### Search over biaxial strain in the (100) plane for a set volume per atom of W2SeS3 (Cm)

Target: a volume per atom of 19.324 Å³ for W2SeS3 (Cm), within 0.050 Å³. To get there, the biaxial strain in the (100) plane is changed and each run is calculated in VASP 6.6.1 with r2SCAN+D3(BJ). The available settings are -1.2, 0, +1.2 and +2.4 %, and no others can be run.

At 0 % the result is 18.635 Å³. Current value too low. As stretching a crystal usually gives it more volume, +2.4 % is the setting to try now. It gives 19.294 Å³. That is within the tolerance of the target, so the search stops here.